Searching among crystals of space group R-3m that contain fluorine for a target Fermi velocity

For a set of 9 crystals of space group R-3m that contain fluorine, the task is to find one with a Fermi velocity of 2.405 ×10⁵ m/s, within 0.100 ×10⁵ m/s. Candidates are calculated one by one with PBEsol in VASP.

The mean nearest-neighbour distance of each candidate is known from earlier calculations and is listed in the table below.

| candidate | mean nearest-neighbour distance (Å) |
|---|---|
| La2CF | 2.6320 |
| Zn2PF | 2.4325 |
| Fe2NF | 1.9017 |
| Mn2NF | 1.9062 |
| Co2PF | 2.2157 |
| Ga2SbF | 2.7448 |
| Mn2PF | 2.3390 |
| Cd2PF | 2.6324 |
| Cu2PF | 2.3218 |

Earlier results for crystals of space group R-3m that contain fluorine show that those with a larger mean nearest-neighbour distance mostly have a higher Fermi velocity. This was used to guide the choice of the next candidate.

Starting with Mn2PF, the calculated Fermi velocity is 3.074 ×10⁵ m/s. Too high, so a crystal with a smaller mean nearest-neighbour distance is tried: Co2PF, at 2.2157 Å, which gives 2.649 ×10⁵ m/s. Because this is too high, we move to a smaller mean nearest-neighbour distance and calculate Mn2NF, whose mean nearest-neighbour distance is 1.9062 Å. This gives 2.109 ×10⁵ m/s. To reach the target of 2.405 ×10⁵ m/s, the search rule and the values obtained so far call for a mean nearest-neighbour distance in the range 1.9062 Å to 2.2157 Å. The untried candidates all lie outside this range, and for this reason no further runs were made. The best result remains that of Co2PF, 2.649 ×10⁵ m/s.